**Selecting a crystal by volume per atom among crystals of space group Cmce**

Question: which of the 12 crystals of space group Cmce has a volume per atom of 17.4 Å³, within 0.9 Å³? The volume per atom is calculated with r2SCAN in VASP, one candidate at a time. The mean atomic mass of each candidate is already known:

```
candidate,mean atomic mass (u)
Se,79.0
I,126.9
Bi,209.0
Cl,35.5
Pb,207.2
Mg,24.3
Zn,65.4
B,10.8
Tl,204.4
Ga,69.7
Se2C,56.7
Sn,118.7
```

In earlier results for crystals of space group Cmce, the volume per atom is mostly larger where the mean atomic mass is higher. This is used to select among the candidates.

First, B. Result: 6.4 Å³.

Too low, so a crystal with a higher mean atomic mass is next: Se, with mean atomic mass 79.0 u. It gives 30.6 Å³.

Linear estimate from the last two results: mean atomic mass about 41.8 u. Closest remaining candidate: Cl, at 35.5 u. Result: 27.8 Å³.

The result exceeds the target. Next: Mg, whose mean atomic mass is lower (24.3 u). Result: 23.8 Å³.

No crystal found. The mean atomic mass sought lies between 10.8 u and 24.3 u, as follows from the results so far and the rule guiding the search. None of the remaining untried candidates has a mean atomic mass there. Closest value: 23.8 Å³, for Mg.